Using PBE+D3(BJ) in VASP 6.6.1, we search for the thickness of a film with (11-20) faces that gives Mg2BrCl3 (P-6m2) an ionisation energy of 7.032 eV, within 0.020 eV. We took the crystal structures as relaxed beforehand with PBEsol. Only the settings 4.3, 6.5, 8.6 and 10.8 Å were available for the calculations.

The first run, at 8.6 Å, gives 6.635 eV. Since the value is too low and one run leaves the direction open, we add a run at 6.5 Å, giving 6.658 eV. Still short of the target after a step in the right direction, we move on to 4.3 Å and get 7.031 eV. The result is within the tolerance, so the search is complete after three runs in total.